# Matching a wanted Young's modulus with one of the crystals that contain yttrium

We look for a Young's modulus of 164.7 GPa, within 10.0 GPa, among 12 crystals that contain yttrium, calculating one candidate at a time with PET-OMat-S in UPET 0.3.1. The table below lists the mean nearest-neighbour distance of every candidate, taken from earlier calculations.

```
candidate           mean nearest-neighbour distance (Å)
CsYZn8 (C2/m)                                    2.7495
CsYCd8 (C2/m)                                    3.0446
YZnCu (Imm2)                                     2.6867
Y4MgScOs2 (R-3m)                                 3.0473
ErYZnCd (F-43m)                                  3.1661
KYCr2O6 (P4/mmm)                                 2.0575
YAl2GaN4 (Cm)                                    1.9528
Y3ScPt4Bi4 (P-43m)                               2.8712
HoY3N4 (Pm-3m)                                   2.4484
YGa5N6 (Cm)                                      1.9842
YScN2 (Imma)                                     2.3398
Y2TiGe2 (P4/mbm)                                 2.7872
```

Earlier results show a rule for crystals that contain yttrium: if the mean nearest-neighbour distance is larger, the Young's modulus is mostly lower. The choice follows this rule. Candidate one is YGa5N6, and its Young's modulus is 182.5 GPa. The result is above the target, so we move to a larger mean nearest-neighbour distance. The crystal KYCr2O6, at 2.0575 Å, gives 161.6 GPa. So this is the crystal we wanted, found after two runs.